## Matching a wanted band gap within crystals that contain gallium

Out of 10 crystals that contain gallium, which has a band gap of 1.206 eV, within 0.080 eV? I computed candidates one after another with r2SCAN+rVV10 in the unnamed code. The structures were relaxed with PBEsol beforehand.

For all candidates the mean atomic mass is known already:

```
candidate      structure  mean atomic mass (u)
Al3Ga2Sb5             C2                  82.9
Ga3AsN2             P3m1                  52.0
GaIn3AsN3           P3m1                  66.4
AlGa4SbAs4            Cm                  72.7
Sc4Al2GaInN8        P2/m                  33.1
AlGaInSb2P        C222_1                  81.0
NdGa3         Cu3Au type                  88.4
La2AlGaO6            R-3                  47.1
GaBiO3               R32                  65.3
GaIn3O6               R3                  51.0
```

Among crystals that contain gallium, those with a higher mean atomic mass have mostly had a smaller band gap in earlier results. That guides which candidate to try.

1. First up: Ga3AsN2, giving 0.000 eV.
2. Fell short. Next, Sc4Al2GaInN8, whose mean atomic mass is lower at 33.1 u, gives 1.264 eV.

That is the one, so no further candidates need to be checked.